## Searching among crystals that contain tellurium for a crystal with a given transverse speed of sound

Here I look among 10 crystals that contain tellurium for one with a transverse speed of sound of 2.121 km/s within 0.030 km/s, calculating each candidate in turn with PET-OMAD-S in UPET. The mean atomic mass of each candidate is already known and listed below.

```
candidate          mean atomic mass (u)
KLiHgTe2 (I-4m2)                 100.37
Cd4TeS3 (Cm)                      84.18
MgAg2SnTe3S (Cc)                  96.70
Sn4Te2SeS (C2/m)                 105.13
Zn5CdTe3Se3 (Cm)                  88.25
Ga2TeS (P4/mmm)                   74.78
Cd6Te2SeS3 (P3m1)                 92.07
Mg2TeS (Cm)                       52.07
Hg5TeSe4 (I-4m2)                 144.64
Cd6HgTe6Se (Cm)                  122.83
```

I choose using a trend from earlier results for crystals that contain tellurium: where the mean atomic mass is higher, the transverse speed of sound is mostly lower.

I start with Cd6Te2SeS3, whose transverse speed of sound comes out as 1.658 km/s.

To bring the value up I need a lower mean atomic mass, so I calculate Mg2TeS (52.07 u) and find 2.103 km/s.

This crystal is the answer, and I need no further candidates.